I searched 10 crystals that contain antimony for one with a Fermi velocity of 5.7 ×10⁵ m/s, allowing 0.2 ×10⁵ m/s either way. The Fermi velocity of each candidate came from a separate MS2 calculation in VASP 6.6.1.

From earlier calculations, the volume per atom of each candidate is already known:

| candidate | structure | volume per atom (Å³) |
|---|---|---|
| BiSb | rock salt | 30.92 |
| AlGaSbN | Pmm2 | 18.19 |
| GaBSbAs | P3m1 | 19.34 |
| BiSb | zinc blende | 43.14 |
| GaInSbN | Pmm2 | 20.56 |
| GaInSb2 | C222 | 24.59 |
| BiSb | wurtzite | 39.84 |
| SnSb | rock salt | 27.99 |
| BiSb | NiAs type | 31.35 |
| GaAlSb2 | C222 | 22.69 |

Earlier results for crystals that contain antimony show that those with a larger volume per atom mostly have a lower Fermi velocity. That gives a sensible way to choose which candidate to try.

The first candidate is GaAlSb2, and its Fermi velocity comes out at 10.7 ×10⁵ m/s. This is more than the target, which points toward a larger volume per atom. BiSb (zinc blende), with 43.14 Å³, gives 5.8 ×10⁵ m/s. This is close enough to the target of 5.7 ×10⁵ m/s, so the search ends here, after two runs.